**A target shear modulus among crystals of space group P-4m2**

Among 10 crystals of space group P-4m2, we look for one with a shear modulus of 125 GPa within 7 GPa. GFN1-xTB calculations in tblite 0.8.0 handle one candidate after the other.

Earlier calculations give the mean nearest-neighbour distance of each candidate, listed below.

```
candidate  mean nearest-neighbour distance (Å)
Ga3AlAs4                                 2.468
GeSiC2                                   1.951
Al6AsP5                                  2.400
Si14GeSn                                 2.427
GeC3                                     1.716
SiGeC6                                   1.705
SiC3                                     1.696
AlB3P4                                   2.067
Ge3C                                     2.230
Al4As3P                                  2.401
```

This trend holds for crystals of space group P-4m2 in earlier results: as the mean nearest-neighbour distance gets larger, the shear modulus mostly gets lower. It guides which candidate comes next.

1. The search begins with SiC3, which gives 222 GPa.
2. Since the value is too high, we move to a larger mean nearest-neighbour distance and calculate AlB3P4 (2.067 Å), which yields 82 GPa.
3. A linear estimate through the last two results gives a mean nearest-neighbour distance of about 1.953 Å for the target. GeSiC2, at 1.951 Å, comes closest among those left and yields 124 GPa.

This crystal reaches the target of 125 GPa within the tolerance, and the search stops.